One candidate at a time, the band gap of 12 sheets that contain zirconium is calculated with PBE+D3(BJ) in GPAW until one comes to 0.30 eV, within 0.04 eV.

The mean nearest-neighbour distance of each candidate is known from previous calculations:

| candidate | form | mean nearest-neighbour distance (Å) |
|---|---|---|
| ZrTe5 | single layer | 2.890 |
| ZrVSe2S2 | 2 layers | 2.461 |
| Zr2HfTiS8 | 2 layers | 2.425 |
| ZrHf2Te3Se3 | single layer | 2.738 |
| ZrSeS | 5 layers | 2.596 |
| ZrSn3Se8 | 2 layers | 2.696 |
| Zr2TeSe3 | 2 layers | 2.711 |
| ZrMo2O8 | single layer | 1.782 |
| CeZrS2O2 | single layer | 2.363 |
| ZrSn3S8 | 2 layers | 2.567 |
| ZrCl2 | 5 layers | 2.590 |
| ZrHfTiS6 | 2 layers | 2.464 |

Earlier results for sheets that contain zirconium show that those with a larger mean nearest-neighbour distance mostly have a smaller band gap. This guides the choice. The search starts with Zr2HfTiS8, which gives 0.75 eV. The result exceeds the target. Next is a crystal with a larger mean nearest-neighbour distance, ZrSn3S8 (2.567 Å), which gives 0.75 eV. Too high. The next choice is Zr2TeSe3, whose mean nearest-neighbour distance is larger at 2.711 Å. It yields 0.00 eV. From the last two points, a linear estimate points to a mean nearest-neighbour distance of roughly 2.653 Å. ZrSn3Se8, with 2.696 Å, is the nearest candidate left. Its result is 0.28 eV. This is the crystal sought, and the search ends.